### Search over share of Ga replaced by B for a set band gap in AlGa2InP4 (Amm2)

Calculations with r2SCAN, run in the unnamed code, are used to find the share of Ga replaced by B at which AlGa2InP4 (Amm2) has a band gap of 0.679 eV to within 0.008 eV. The available settings are limited to 0, 25, 50, 75 and 100 %.

Starting at 25 % gives 1.042 eV.

The value is too high. With only one run the direction is unknown, so a second run follows at 75 %, giving 0.682 eV. That is close enough to 0.679 eV, and the search finishes here.